## Target work function in films that contain aluminium

We calculate the work function of 11 films that contain aluminium one after the other with PBE in VASP, until a value lies within 0.030 eV of 4.503 eV. Earlier calculations give the mean nearest-neighbour distance of each candidate, listed below.

| candidate | crystal structure | film | mean nearest-neighbour distance (Å) |
|---|---|---|---|
| AlAg(001) | I4_1/amd | 12.5 Å | 2.86 |
| Al2Si(10-10) | CdI2 type | 22.2 Å | 2.71 |
| Al3CoNi2(010) | Cmmm | 18.4 Å | 2.47 |
| MgAl(11-20) | R-3m | 9.1 Å | 2.89 |
| Al6Cu(100) | C2/m | 13.3 Å | 2.68 |
| AlAgRhRu(110) | F-43m | 6.6 Å | 2.58 |
| Al5Ni(100) | C2/m | 20.0 Å | 2.62 |
| Al2Pt(110) | antifluorite | 12.6 Å | 2.54 |
| Al2CuAg(010) | Cm | 8.9 Å | 2.59 |
| AlPt(110) | P4/mmm | 6.8 Å | 2.64 |
| Al2PtIr(110) | P4/mmm | 8.2 Å | 2.60 |

Earlier results for films that contain aluminium show that those with a larger mean nearest-neighbour distance mostly have a smaller work function. This guides the choice of candidates.

For MgAl(11-20), the first candidate, the work function comes out at 3.510 eV.

Since the value is below the target, the next candidate has a smaller mean nearest-neighbour distance: AlAgRhRu(110) at 2.58 Å, giving 4.756 eV.

A straight line through the last two results puts the target at a mean nearest-neighbour distance of about 2.64 Å. Of the remaining crystals, AlPt(110) comes nearest (2.64 Å) and gives 4.698 eV.

A linear estimate from the last two results points to a mean nearest-neighbour distance near 2.84 Å. The closest remaining candidate is AlAg(001), at 2.86 Å, with 4.504 eV.

With this result the crystal in question is found, after four runs.